Find the share of Cl replaced by Br for which the density of Y2PCl3 (P4/mmm) equals 4.389 g/cm³, within 0.050 g/cm³. The calculations use PBEsol and run in SIESTA 5.4.2. Calculations are available only at 0, 33.3, 66.7 and 100 %.

The first setting is 66.7 %. The value there is 4.082 g/cm³.

The value falls short of the target. A second point is needed to see the trend. At 100 % we get 4.355 g/cm³.

This value is close enough to the target of 4.389 g/cm³. The search stops here.